# Worked example: finding the strain along [1-100] under uniaxial stress at which Ga2O3 (R-3c) reaches a chosen band gap

Let us find the strain along [1-100] under uniaxial stress at which Ga2O3 (R-3c) reaches a band gap of 2.674 eV, to within 0.008 eV. We try settings one at a time, calculating each with ABINIT at the PBEsol level. Only the settings -1.5, -0.75, 0, +0.75 and +1.5 % are open to us, so we work with these.

We start at -1.5 %. The result is 2.740 eV. We began at one end of the range and got a value above the target. The search can only continue in one direction now. Trying 0 % gives 2.699 eV. The last two runs define a straight line that meets the target at around +0.91 %. At +0.75 %, the closest setting, we get 2.658 eV. No setting meets the target. The neighbouring settings 0 % and +0.75 % give results on either side of 2.674 eV, yet both miss the tolerance. Of the two, +0.75 % comes closest with 2.658 eV. Drawing a straight line between them, we would expect the target at about +0.46 %.